# Tuning the volume per atom of InSe (R3m) by biaxial strain in the (10-10) plane

This search concerned the biaxial strain in the (10-10) plane needed for InSe (R3m) to reach a volume per atom of 28.83 Å³, within 0.10 Å³. The volume per atom was calculated with r2SCAN+D3(BJ), using VASP. Only the settings -2.4, -1.2, 0, +1.2 and +2.4 % were available for the runs.

The first run, at 0 %, gave 29.57 Å³. The result up to this point had been too high. As stretching a crystal usually gives it more volume, −2.4 % lay on the side that should correct this, and it gave 28.54 Å³. A straight line through the last two runs reached the target at about −1.7 %. The nearest available setting was −1.2 %, which gave 29.05 Å³. No setting met the tolerance. The neighbouring settings −2.4 % and −1.2 % bracketed the target of 28.83 Å³, and the nearer result came from −1.2 %, at 29.05 Å³. Linear interpolation between them placed the target at about −1.7 %.

All runs described above are listed below in the order in which they were carried out.

| strain (%) | volume per atom (Å³) |
|---|---|
| 0 | 29.57 |
| −2.4 | 28.54 |
| −1.2 | 29.05 |